The question addressed was which of 13 crystals of space group P4/mmm would have an effective hole mass of 1.333 mₑ with a tolerance of 0.070 mₑ. Calculations with r2SCAN in VASP were performed on one candidate at a time. Previously calculated values of the band gap for the candidates were as follows.

```
candidate   band gap (eV)
Cs2BrCl               5.4
Cs2YAgI6              0.4
SrTiAl2O6             0.6
Cs2CaV4O12            2.8
ScAlN2                1.1
SrMgO2                2.5
BaTiAl2O6             0.6
La2ScAlSe6            0.8
CaTiAl2O6             0.6
SrHfAl2O6             2.6
CsBe4P3               1.2
Li6BiSb               0.8
Pb4TeSe2S             0.4
```

The choice of candidates was guided by earlier results for crystals of space group P4/mmm, in which the effective hole mass was mostly larger where the band gap was larger.

Starting with ScAlN2, the calculation gave 0.322 mₑ.

Being too low, the result led to the choice of Cs2CaV4O12, a crystal with a larger band gap of 2.8 eV, which yielded 2.763 mₑ.

Being too high, the result led to the choice of CsBe4P3, a crystal with a smaller band gap of 1.2 eV, which yielded 0.332 mₑ.

The value lay below the target, so the search moved to a larger band gap. For SrHfAl2O6, with 2.6 eV, the calculation gave 0.852 mₑ.

After four runs, the search was closed without a result. The rule that guided it, applied to the values already obtained, called for a band gap between 2.6 eV and 2.8 eV. No candidate that remained untried fell within these bounds, and the nearest value found was 0.852 mₑ, for SrHfAl2O6.